# TiNbCrN3 (P3m1): matching a target density by adjusting the biaxial strain in the (11-20) plane

Our aim is a density of 6.561 g/cm³ for TiNbCrN3 (P3m1), within 0.020 g/cm³. The setting to vary is the biaxial strain in the (11-20) plane, and each run is a PET-OMat-S calculation in UPET. Runs can be done at -2, -1, 0, +1 and +2 %, but not at any setting in between or beyond.

Our starting point is 0 %, which gives 6.640 g/cm³. The current result is too high. Given that stretching a crystal usually lowers its density, the setting +2 % is the sensible next step, and it yields 6.488 g/cm³. A linear estimate from the last two runs points to about +1.0 %. We use +1 %, the nearest setting we can run, and obtain 6.563 g/cm³. This result is close enough, so no further runs are needed.